Screening crystals of four elements for a given elastic constant C12

The goal is a crystal with an elastic constant C12 of 146 GPa. A deviation of up to 9 GPa is accepted. There are 14 crystals of four elements to choose from. We calculate them one by one with PBEsol in the unnamed plane-wave code.

The table below gives the volume per atom of every candidate. These values come from earlier calculations.

| candidate | volume per atom (Å³) |
|---|---|
| ZrNbMo2N4 (P4/mmm) | 10.502 |
| TiCo3Rh3Mo (P4mm) | 12.452 |
| MgAg2SnSe4 (I-42m) | 26.754 |
| TiTaAlMo (P4mm) | 16.051 |
| TaAlWMo (F-43m) | 15.780 |
| MgZr2N3Cl (P4/mmm) | 13.533 |
| YScGaN3 (P3m1) | 11.581 |
| CaSn3Se3S (Pm-3m) | 25.508 |
| MgCu2SiS4 (I-42m) | 18.252 |
| Be2InCuS4 (I-42m) | 17.245 |
| VCrCN (P4/mmm) | 8.393 |
| Cd4HgTe3Se2 (R3m) | 31.789 |
| CdAg2SiTe4 (I-42m) | 30.519 |
| Cu2AgPSe4 (I-42m) | 21.203 |

Earlier work on crystals of four elements shows a trend. A larger volume per atom mostly comes with a lower elastic constant C12. The next candidate is chosen with this in mind.

The first candidate is Be2InCuS4. Its elastic constant C12 comes out at 65 GPa.

This is too low. So a crystal with a smaller volume per atom is next: YScGaN3, with a volume per atom of 11.581 Å³. It gives 140 GPa.

The crystal matches the target within the tolerance. The search ends.